For Th2BrN2Cl (P2_1/m), the question is which biaxial strain in the (001) plane gives a volume per atom of 20.1 Å³, to within 0.1 Å³. It is answered with PBEsol calculations in the unnamed plane-wave code. The choice of setting is confined to -3, -1.5, 0, +1.5 and +3 %.

First run: 19.6 Å³ at 0 %. So far the value is too low. It is known that stretching a crystal usually gives it more volume. Accordingly, +3 % is tried next and gives 20.5 Å³.

A straight line through the last two runs reaches the target at about +1.7 %. The nearest available setting is +1.5 %, which gives 20.1 Å³. That meets the target of 20.1 Å³ within the tolerance, and the search stops after three runs.